The question is at which strain along [001] under uniaxial stress the transverse strain of TaP (I4_1md) reaches -0.23 %, within 0.02 %. Calculations with Hartree-Fock+SOC in the unnamed plane-wave code answer it. The set of accessible settings is limited to -2, -1, +1 and +2 %.

The first setting is -2 %. It yields 0.47 %. Status: the value is too high. Known relation: a crystal that is stretched in one direction usually shrinks across it. Next setting: -1 %. Result: 0.23 %.

A linear estimate from the last two runs gives about +0.9 %. The closest setting available is +1 %. The run there gives -0.18 %. The target is still ahead in the same direction. The run at +2 % gives -0.26 %. The search ends without a match. The target, -0.23 %, falls between the results for +1 % and +2 %. These two settings are adjacent. Neither lies within the tolerance. The best result is -0.26 %, obtained with +2 %. Interpolating linearly gives about +1.6 %.